**Finding the biaxial strain in the (001) plane at which C (diamond) reaches a chosen in-plane stress**

The aim here is to find the biaxial strain in the (001) plane at which the in-plane stress of C (diamond) reaches −16.85 GPa, within 3.00 GPa. This is done with calculations using LDA in VASP 6.6.1. Calculations can only be carried out at the following settings: -2.4, -1.2, +1.2 and +2.4 %.

The first run, at +2.4 %, gives 26.57 GPa.

The current result is too high. From physics it is known that more stretching needs more tensile stress. Following this, the next run used +1.2 % and gave 13.88 GPa.

A linear estimate from the last two runs gives about −1.7 %. The next run is therefore made at −1.2 %, the nearest available setting, and gives −15.15 GPa.

This result is close enough to the target of −16.85 GPa, and the search stops after three runs.